We look for a crystal with a minimum direct gap of 2.39 eV, within 0.07 eV, among 14 crystals that contain bismuth, calculating one candidate after another with RPBE in SIESTA 5.4.2. The table that follows sets out the mean nearest-neighbour distance for each candidate, taken from earlier calculations.

| candidate | structure | mean nearest-neighbour distance (Å) |
|---|---|---|
| TaPb2BiS6 | C2/m | 2.592 |
| La2InBiO6 | P-6m2 | 2.301 |
| KBiO2 | R-3m | 2.587 |
| KHf2BiO6 | Amm2 | 2.170 |
| KHf2BiO6 | Pmm2 | 2.178 |
| Zr4Co4BiSb3 | P-43m | 2.666 |
| LaGa2BiO6 | R32 | 2.107 |
| La2AlBiO6 | P-6m2 | 2.190 |
| K2CuBiBr6 | Fm-3m | 2.962 |
| LiZrHfBiO6 | I-4 | 2.180 |
| InBiF4 | Cmmm | 2.376 |
| LaSc2BiO6 | R32 | 2.173 |
| LaAl2BiO6 | R32 | 2.046 |
| Li2BiAsF12 | P-1 | 1.957 |

Among crystals that contain bismuth, a larger mean nearest-neighbour distance has usually gone together with a smaller minimum direct gap. That pattern steers the search.

The search opens with InBiF4, and the result is 1.67 eV. Since the value is below the target, a crystal with a smaller mean nearest-neighbour distance comes next. LaGa2BiO6, whose mean nearest-neighbour distance is 2.107 Å, yields 2.35 eV. With that result, the search has found its crystal, after two runs.